## Screening crystals of space group P4/mmm that contain tin for a target density of states near the Fermi level

Target: a density of states near the Fermi level of 0.43 states/eV per atom, within 0.01 states/eV per atom. Candidates: 10 crystals of space group P4/mmm that contain tin. Method: LDA in FLEUR MaX-R8.1, one candidate per run. All geometries had been optimized with PBEsol before this work. For each candidate, the known mean atomic mass is given below.

```
candidate  mean atomic mass (u)
NbFeSn2O6                  48.2
AgPd2Sn                   109.9
BaTi2SnS6                  54.4
Y2ZnPdSn4                 103.1
Y2InPdSn4                 109.2
AuPd2Sn                   132.1
CuPd2Sn                    98.8
La6ZnSnC2                 104.2
CsLaSn2S6                  70.2
Y2CdPdSn4                 108.9
```

In earlier results for crystals of space group P4/mmm that contain tin, a higher density of states near the Fermi level mostly comes with a higher mean atomic mass. Candidates are chosen with this in mind.

First, BaTi2SnS6: the density of states near the Fermi level is 0.29 states/eV per atom. Since the value is too low, we try CsLaSn2S6. Its mean atomic mass of 70.2 u is higher. The result is 0.18 states/eV per atom. Against expectation, CsLaSn2S6 moved the result away from the target. Mean atomic mass is only part of the picture. The search continues. Since the value is too low, we try CuPd2Sn. Its mean atomic mass of 98.8 u is higher. The result is 0.39 states/eV per atom. The last two results suggest, by a linear estimate, a mean atomic mass of about 104.2 u. La6ZnSnC2 is closest among those left, at 104.2 u. It yields 0.97 states/eV per atom. A linear estimate from the last two results points to a mean atomic mass near 99.2 u. The closest remaining candidate is Y2ZnPdSn4 (103.1 u). Its result is 0.43 states/eV per atom. The tolerance is met. The search is complete after five runs.